### Finding the pressure at which Ba2ZrTiO6 (P4/mmm) reaches a target change in volume per atom

To answer at which pressure the change in volume per atom of Ba2ZrTiO6 (P4/mmm) reaches −2.9 % within 0.2 %, runs with rev-vdW-DF2 in CP2K 2026.2 are carried out. Within this work, runs are possible at 2, 4, 6 and 8 GPa and at no other settings.

With 8 GPa as the first setting, the result is −4.4 %.

Because the opening run already used the outermost setting and came out too low, the search could move in one direction only. The next run used 6 GPa, with the result −3.4 %.

Moving on in the same direction, the next run is at 2 GPa and gives −1.2 %.

The target lies between the results at 2 GPa and 6 GPa, so the next run is at 4 GPa, between the two. It gives −2.3 %.

Neither of the adjacent settings 4 GPa and 6 GPa meets the tolerance, although the target of −2.9 % lies between their results. The closest result belongs to 6 GPa, with −3.4 %. A linear estimate between the two puts the crossing at roughly 5.1 GPa.